The aim is to find, among 12 crystals of space group I-4m2, a crystal whose mean nearest-neighbour distance is 2.5479 Å to within 0.0300 Å. Candidates were calculated one after another using PBEsol in GPAW.

The following table gives the previously known mean atomic mass for every candidate.

| candidate | mean atomic mass (u) |
|---|---|
| Si2Ge3Pb | 80.21 |
| KScF4 | 26.67 |
| AlIn2P3 | 58.26 |
| RbInH4 | 34.05 |
| RbKCuBr4 | 72.53 |
| MnCuSb | 80.08 |
| Cd3SeS2 | 80.05 |
| PdGe | 89.53 |
| Al2BAs3 | 48.26 |
| TiAlAgRu | 70.95 |
| KAlF4 | 23.68 |
| AlIn2Sb2As | 95.84 |

In earlier results for crystals of space group I-4m2, crystals with a higher mean atomic mass have mostly shown a larger mean nearest-neighbour distance. This observation is used to choose among the candidates.

For Si2Ge3Pb, the first candidate, the calculated mean nearest-neighbour distance is 2.4729 Å. The value lies below the target. PdGe, whose mean atomic mass is higher at 89.53 u, is therefore calculated next and gives 2.5499 Å. The result falls within the tolerance, so this crystal is the one that was looked for, and the search ends after two runs.